Dependence of the mean nearest-neighbour distance of ZnSnSb2 (I-42d) on share of Sb replaced by P

At which share of Sb replaced by P does the mean nearest-neighbour distance of ZnSnSb2 (I-42d) reach 2.515 Å, within 0.010 Å? PBEsol calculations in VASP are used to find out. Runs are available only at 0, 25, 50, 87.5 and 100 %.

We begin at 50 % and obtain 2.470 Å. Too low, but one run gives no direction. A second run at 100 % yields 2.401 Å.

From the last two runs, a straight line places the target at roughly 17 %, so the nearest available setting, 25 %, is run next and gives 2.510 Å. The search is complete after three runs, since this value is within the tolerance.